## Strain along [001] under uniaxial stress as a control parameter for the uniaxial stress of Mn2FeIr (Heusler)

This section describes a search for the strain along [001] under uniaxial stress that brings the uniaxial stress of Mn2FeIr (Heusler) to 0.4 GPa, with a tolerance of 0.1 GPa. All runs use PBE in VASP. Calculations can be performed only at -1, -0.5, +0.5 and +1 %.

The initial setting is -1 %, for which the calculation gives -0.9 GPa. So far the result is too low. It is known that more stretching needs more tensile stress. The search is therefore moved to +0.5 %, and 0.4 GPa is obtained. The target is thereby met within the tolerance, so no further runs are made.